The target was a minimum direct gap of 1.09 eV for SnSe2 (CdI2 type), with a tolerance of 0.01 eV, and the setting to find was the biaxial strain in the (0001) plane. All runs used PBE+D3(BJ) in GPAW 26.7.0. The set of settings open to calculation was -1.5, -1, -0.5 and 0 %, and nothing else.

Starting at 0 %, I got 0.84 eV.

The result from the first run, made at an end setting, was too low. Because no setting existed past that end, the search could only continue in one direction, and −1 % gave 1.09 eV.

Since that was close enough to 1.09 eV, no further runs were needed.